At which strain along [111] under uniaxial stress does the transverse strain of BN (zinc blende) come to -0.11 %, within 0.02 %? We answer this with PBE+D4 calculations in VASP. Runs are available at -3, -1.5, +1.5 and +3 % and at no other setting.

Our first run uses -3 % and returns 0.25 %. It is known that a crystal that is stretched in one direction usually shrinks across it. As the present result is too high, the search continues with -1.5 % and finds 0.12 %.

From the last two runs, a linear estimate puts the target at about +1.2 %. The run at +1.5 %, the nearest available setting, returns -0.10 %. The value is close enough to the target, so the search concludes after three runs.